Calculations with PET-OMat-S, performed in UPET 0.3.1, are used to find the biaxial strain in the (110) plane that brings the in-plane stress of GeO2 (Fd-3m) to -2.6 GPa within 0.3 GPa. Only the settings -2, -1, +1 and +2 % could be sampled in the runs.

The first calculation, at +2 %, gives 3.3 GPa. It is known that more stretching needs more tensile stress. With the value so far too high, -1 % was therefore calculated next, giving -1.6 GPa. Assuming a linear dependence between the last two points, the target would be reached at about -1.6 %. At -2 %, the nearest setting available, -3.3 GPa is obtained. No setting was found within the tolerance. The target, -2.6 GPa, falls between the values for the neighbouring settings -2 % and -1 %, of which -2 % comes closest with -3.3 GPa. A straight line between them gives the target at approximately -1.6 %.